# Matching a chosen work function within a set of films that contain tin

Goal of this workflow: among 11 films that contain tin, find one whose work function is within 0.030 eV of 4.138 eV. The candidates are calculated one at a time in GPAW 26.7.0 at the PBEsol level. From earlier calculations, the mean nearest-neighbour distance of every candidate is already known:

\begin{tabular}{lrrr}
\hline
candidate & crystal structure & film & mean nearest-neighbour distance (Å) \\
\hline
LiSn2As2(11-20) & R-3m & 8.0 Å & 2.6638 \\
GaCu6Sn(0001) & – & 8 Å, Ga at the surface & 2.5847 \\
AgSnPb(110) & Fmmm & 9.9 Å & 2.9028 \\
CuPdSn2(010) & Pnnm & 10.6 Å & 2.6350 \\
BaSn3(0001) & P6\_3/mmc & 8.1 Å & 3.1794 \\
CdSn2As2(11-20) & R-3m & 4.0 Å & 2.6359 \\
CrSn2(0001) & P6\_222 & 12.4 Å & 2.8139 \\
InCu2Sn2(0001) & – & 13 Å, In at the surface & 2.6175 \\
AuPdSn2(11-20) & P-3m1 & 6.2 Å & 2.6847 \\
Ga10Sn3C2(0001) & – & 12 Å, Sn at the surface & 2.2029 \\
AgSn(111) & – & 10 Å, Sn at the surface & 2.8990 \\
\hline
\end{tabular}

Previous results for films that contain tin show work function mostly decreasing as mean nearest-neighbour distance increases, so the candidates are chosen with that in mind.

Our first calculation is for GaCu6Sn(0001), with a result of 4.801 eV. Too high, so we pick a candidate with a larger mean nearest-neighbour distance. AgSnPb(110) has 2.9028 Å and gives 4.119 eV. This is the crystal we were looking for, and the search ends here.